**Tuning the density of AuSn (NiAs type) by biaxial strain in the (11-20) plane**

The aim is to find the biaxial strain in the (11-20) plane that brings the density of AuSn (NiAs type) to 11.63 g/cm³ within 0.02 g/cm³, using PBEsol calculations performed in CP2K 2026.2. The available runs are restricted to the settings -4.5, -3, -1.5 and 0 %.

The initial run is made at 0 % and gives 11.25 g/cm³. It is known that stretching a crystal usually lowers its density. With the present value too low, the appropriate next setting is −3 %, and it gives 11.54 g/cm³. From the last two runs, a linear estimate puts the target at approximately −3.9 %. The next run is therefore at −4.5 %, the nearest setting available, and gives 11.64 g/cm³. The result agrees with the target of 11.63 g/cm³ within the tolerance, so no further run is needed.

The following table summarises every run in the order in which it was carried out.

```
strain (%)  density (g/cm³)
0                     11.25
−3                    11.54
−4.5                  11.64
```